Which of 10 crystals that contain niobium has a maximum zone-centre phonon frequency without LO shift of 280 cm⁻¹, within 30 cm⁻¹? The maximum zone-centre phonon frequency without LO shift is calculated for one candidate at a time, with r2SCAN in the unnamed code. The table below gives the known mean atomic mass of every candidate.

| candidate | structure | mean atomic mass (u) |
|---|---|---|
| Nb2Mo3 | I4/mmm | 94.73 |
| Na2TaNbO6 | R-3 | 41.58 |
| NbMo | Cmme | 94.43 |
| Li2TaNbO6 | R3 | 38.37 |
| NbSi2 | I4/mmm | 49.69 |
| SrNbO3 | cubic perovskite | 45.70 |
| LaNbO4 | I4_1/a | 49.30 |
| TiNb3C2N2 | P-6m2 | 47.33 |
| TaNbRu2 | P4/mmm | 119.00 |
| Sr2NbInO6 | Fm-3m | 47.90 |

Among crystals that contain niobium, a higher mean atomic mass mostly goes with a lower maximum zone-centre phonon frequency without LO shift, according to earlier results. The search made use of this.

First, Na2TaNbO6 is tried. It gives a maximum zone-centre phonon frequency without LO shift of 937 cm⁻¹. This lies above the target. A higher mean atomic mass is needed. Nb2Mo3 has 94.73 u and gives 259 cm⁻¹. This is the crystal that was looked for. No further crystals were checked.